Finding the pressure that gives LaAlO3 (cubic perovskite) a chosen volume per atom

For LaAlO3 (cubic perovskite), the question is at which pressure the volume per atom reaches 10.60 Å³, within 0.03 Å³. Calculations with PET-OMAD-S in UPET answer it one run at a time. Only the following settings can be computed: 0, 3, 6, 9 and 12 GPa.

A first calculation at 0 GPa yields 10.92 Å³.

It is known that pressure lowers the volume per atom. Because the result obtained so far is too high, the next run uses 6 GPa, and it yields 10.59 Å³.

The target of 10.60 Å³ has now been reached closely enough, and the search finishes after two runs.